We search 13 hafnium vacancies in crystals that contain sulfur for a defect formation energy of 6.4 eV, within 0.2 eV. The calculations use PBE+D3(BJ) in VASP. One candidate is done at a time. Each candidate has a known maximum shift of a host atom from earlier work. The values are these:

| candidate | crystal structure | defect | max. shift of a host atom (Å) |
|---|---|---|---|
| HfSnSe2S2 | P3m1 | Hf vacancy, −3.6% biaxial strain in the (0001) plane, cell of 23 atoms | 1.043 |
| Hf3SeS5 | Cm | Hf vacancy (next to 5 S and 1 Se), cell of 26 atoms | 0.628 |
| ZrHfTe2S2 | Pm | Hf vacancy (site 2 of 2), cell of 23 atoms | 0.399 |
| Hf2TiS6 | C2/m | Hf vacancy, cell of 26 atoms | 0.761 |
| Hf2SeS3 | P3m1 | Hf vacancy (next to 6 S), cell of 23 atoms | 1.261 |
| HfSeS | P3m1 | Hf vacancy (next to 6 Se), cell of 35 atoms | 0.091 |
| ZrHf3S8 | C2/m | Hf vacancy (site 2 of 2), cell of 23 atoms | 0.072 |
| HfS2 | CdI2 type | Hf vacancy, cell of 26 atoms | 0.839 |
| HfPtS4 | P2/m | Hf vacancy, +1.6% biaxial strain in the (100) plane, cell of 23 atoms | 0.818 |
| ZrHf2TiS8 | P2/m | Hf vacancy (site 2 of 2), cell of 23 atoms | 0.045 |
| Hf3NbS8 | P2/m | Hf vacancy (site 1 of 3), cell of 23 atoms | 0.214 |
| ZrHf2Se3S3 | P3m1 | Hf vacancy (site 1 of 2), cell of 35 atoms | 1.066 |
| HfSnSe3S | P3m1 | Hf vacancy, cell of 23 atoms | 0.135 |

Earlier data on hafnium vacancies in crystals that contain sulfur help here. Those with a larger maximum shift of a host atom tend to have a lower defect formation energy. So the maximum shift of a host atom points to the next candidate.

The search begins with the Hf vacancy in HfPtS4, whose defect formation energy is 7.2 eV. Too high. Next comes a crystal with a larger maximum shift of a host atom, the Hf vacancy in HfSnSe2S2 (1.043 Å). Result: 6.4 eV. This crystal matches the target 6.4 eV. The search stops after two runs.